Screening of films with (110) faces for a target electron affinity

Among 10 films with (110) faces, a crystal with an electron affinity of 3.016 eV, within 0.060 eV, is sought. Candidates are calculated one after the other with WC in GPAW 26.7.0. Prior to these calculations, all structures were relaxed with PBE.

The following table lists the band gap of the candidates, taken from earlier calculations.

\begin{tabular}{lrrr}
\hline
candidate & crystal structure & film & band gap (eV) \\
\hline
GaP(110) & zinc blende & 11.7 Å & 1.18 \\
SiO2(110) & C222\_1 & 13.1 Å & 1.66 \\
InSb(110) & zinc blende & 14.1 Å & 0.38 \\
ZnSe2(110) & Pa-3 & 6.7 Å & 0.67 \\
InAs(110) & zinc blende & 6.6 Å & 0.49 \\
ZnTe(110) & zinc blende & 10.9 Å & 1.60 \\
GaN(110) & zinc blende & 9.7 Å & 1.50 \\
CdSe(110) & zinc blende & 11.0 Å & 1.17 \\
K2BrCl(110) & P4/mmm & 13.1 Å & 4.60 \\
Ga3B2N5(110) & – & 8 Å, B at the surface & 1.01 \\
\hline
\end{tabular}

Earlier results for films with (110) faces show that those with a larger band gap mostly have a smaller electron affinity. This trend is used to guide the choice of candidates. A first calculation was made for Ga3B2N5(110), giving 5.065 eV. The last result lies above the target, which points to a crystal with a larger band gap. K2BrCl(110), at 4.60 eV, produces 1.515 eV. The value is too low. The search moves to a smaller band gap. For SiO2(110), with 1.66 eV, the result is 4.533 eV. At this stage the search is considered complete, with no crystal found. The results so far, read together with the search rule, point to a band gap between 1.66 eV and 4.60 eV. No untried candidate is located in that range. Of all the results, the one for K2BrCl(110) came closest, at 1.515 eV. The total effort amounted to three runs.